We search 12 crystals that contain nitrogen for one with a density of 6.1 g/cm³ within 0.2 g/cm³, calculating density with PBEsol in CP2K for one candidate at a time. For guidance, the already known mean atomic mass of the candidates is tabulated below.

| candidate | mean atomic mass (u) |
|---|---|
| HfTiN2 (C2/m) | 63.6 |
| HfVMo2N4 (Pmm2) | 59.7 |
| GaN (zinc blende) | 41.9 |
| ZrPbSbN (P3m1) | 108.5 |
| CuBC4N4 (P-43m) | 17.8 |
| HfTi2Nb2N5 (R3m) | 53.0 |
| ZrNb4N5 (C2/m) | 53.3 |
| HfNb2V2N5 (R3m) | 53.6 |
| ZrN (rock salt) | 52.6 |
| GaAlN2 (P4/mmm) | 31.2 |
| Y5AlN6 (P-6m2) | 46.3 |
| LaN (rock salt) | 76.5 |

Among crystals that contain nitrogen, previous calculations indicate that those with a higher mean atomic mass mostly have a higher density, which is used to select the next candidate.

The first calculation, for ZrN, yields 7.4 g/cm³.

The next candidate, GaN, has a lower mean atomic mass of 41.9 u, chosen because the last result was too high. Its result is 6.0 g/cm³.

This is the crystal that was sought, and the search ends.